Search for In8Sb7As (Fmm2): at what share of In replaced by Al is the density equal to 5.7 g/cm³, within 0.1 g/cm³? Each run is a PET-OMAD-S calculation in UPET 0.3.1. Runs are available only at 0, 25, 50, 87.5 and 100 %.

At 100 %, the first run gives 4.2 g/cm³. First run: extreme setting, value too low. Remaining settings lie on one side. Run at 87.5 % gives 4.4 g/cm³. A linear estimate from the last two runs puts the target at about 6 %. The next run is at 0 %, the nearest setting. Result: 5.7 g/cm³. That is close enough to 5.7 g/cm³. Search done after three runs.